Finding the pressure that gives ZrTiSn2O6 (P4/mmm) the wanted band gap

Question: at which pressure does ZrTiSn2O6 (P4/mmm) reach a band gap of 1.097 eV, to within 0.005 eV? The answer comes from LDA calculations run in SIESTA. Before these calculations, all structures had been relaxed with PBEsol. Keep in mind that results exist only at 0, 4, 8 and 12 GPa.

A first calculation at 0 GPa comes out at 1.130 eV. An extreme setting was tried first. The value there is too high. Only one direction is left open. Setting 8 GPa is run next. It yields 1.065 eV. From the last two runs, a linear estimate gives roughly 4.1 GPa. The next run is at 4 GPa, the nearest available, and gives 1.098 eV. This is close enough to the target of 1.097 eV, and the search ends after three runs.